### A target density among crystals that contain niobium

We're looking through 11 crystals that contain niobium for a density of 10.85 g/cm³, with a tolerance of 0.20 g/cm³. The density of each candidate is calculated with PBEsol in the unnamed plane-wave code as we go. Already known for each candidate is its mean atomic mass, shown below.

```
candidate   structure  mean atomic mass (u)
TiTa2Nb2N5       C2/m                 66.56
TaNbC2         P4/nmm                 74.47
TiTaNb2       Heusler                103.66
LaNbC2           R-3m                 63.96
SrCa5Nb2O8     I4/mmm                 37.61
NbSbO4         Pna2_1                 46.44
TaNb3           Fm-3m                114.92
TaNb3O10           P1                 44.26
NbMo3N4          C2/m                 54.60
ZrNbC2         P4/mmm                 52.04
NbWC           Pmn2_1                 96.25
```

We can lean on earlier results here. For crystals that contain niobium, a higher mean atomic mass mostly comes with a higher density.

First up is SrCa5Nb2O8, at 4.89 g/cm³.

This undershoots. The search turns to TiTaNb2, whose mean atomic mass is higher at 103.66 u. The result is 9.98 g/cm³.

Below the target. Next is TaNb3, whose mean atomic mass is higher at 114.92 u, giving 10.87 g/cm³.

Here we have it: this crystal is the one we wanted.